### Finding the thickness of a film with (110) faces that gives CdS (zinc blende) a chosen band gap

At which thickness of a film with (110) faces does the band gap of CdS (zinc blende) come to 2.35 eV, within 0.01 eV? The following runs with HSE06@PBE in GPAW 26.7.0 settle this. The relaxation of the structures was carried out with r2SCAN, before the calculations reported here. The workflow can run calculations only at 6.2, 8.2, 10.3 and 12.4 Å.

The search begins with a run at 8.2 Å, which gives 2.54 eV. The value is too high. With only one run we cannot tell the direction, so we try 6.2 Å next and get 2.63 eV.

That moved us away from the target. We turn around and try 12.4 Å, which gives 2.35 eV. Since this is close enough to 2.35 eV, within the tolerance, no further runs are needed. The search took three runs in total.